Search over pressure for a chosen density of InBSb2 (P3m1)

Goal: a density of 6.726 g/cm³ for InBSb2 (P3m1), within 0.090 g/cm³, by adjusting the pressure. All runs use PBEsol in Quantum ESPRESSO. In this workflow I am limited to the settings 0, 1.5, 3, 4.5 and 6 GPa.

The first run, at 0 GPa, gives 6.080 g/cm³. At this point the result was too low. It is known that pressure raises the density, so the next run used 3 GPa and gave 6.387 g/cm³. The straight line through the last two results crosses the target at about 6.3 GPa. At the nearest setting, 6 GPa, I get 6.992 g/cm³. A straight line through the last two runs reaches the target at about 4.7 GPa. The nearest available setting is 4.5 GPa, which gives 6.545 g/cm³. Neither 4.5 GPa nor 6 GPa is close enough, although the target of 6.726 g/cm³ lies between their results and no setting sits between them. The better of the two is 4.5 GPa at 6.545 g/cm³. Drawing a straight line between the two results, I estimate about 5.1 GPa.